Biaxial strain in the (001) plane required for a target density in NbAg (P4/nmm)

Which biaxial strain in the (001) plane brings the density of NbAg (P4/nmm) to 9.558 g/cm³, within 0.009 g/cm³? PBEsol calculations in GPAW are made at several settings to find out. Runs are available only at -1, -0.5, 0, +0.5 and +1 %.

The first run, at 0 %, gives 9.613 g/cm³. It is known that stretching a crystal usually lowers its density. The value so far being too high, +1 % was chosen next and gave 9.516 g/cm³. A linear estimate from the last two results puts the target near +0.57 %. The closest setting is +0.5 %, which gives 9.564 g/cm³. This lies within the tolerance of the target, so the search ends.